### Screening crystals with the hcp structure by entropy at 298 K

The aim is to find, among 16 crystals with the hcp structure, a crystal whose entropy at 298 K is 54.61 J/(K·mol of atoms) within 1.00 J/(K·mol of atoms). We calculate one candidate after another, using PBEsol in Quantum ESPRESSO 7.5. For each candidate, the volume per atom is available from previous calculations and is listed below.

| candidate | volume per atom (Å³) |
|---|---|
| Zr | 22.5 |
| Li | 20.2 |
| Be | 7.8 |
| Re | 14.6 |
| Pd | 14.7 |
| Sc | 23.6 |
| Sr | 52.4 |
| Pb | 29.9 |
| La | 34.8 |
| Au | 17.0 |
| Tc | 14.0 |
| Hf | 21.6 |
| Ti | 16.7 |
| Ag | 16.7 |
| Ba | 57.7 |
| Na | 36.5 |

To choose the next candidate, we rely on a trend seen in earlier results for crystals with the hcp structure: a larger volume per atom mostly comes with a higher entropy at 298 K.

Be goes first, with an entropy at 298 K of 8.77 J/(K·mol of atoms). The result is below the target, so we pick a crystal with a larger volume per atom. Sr, at 52.4 Å³, gives 54.61 J/(K·mol of atoms). This crystal meets the target of 54.61 J/(K·mol of atoms) within the tolerance, which ends the search after two runs.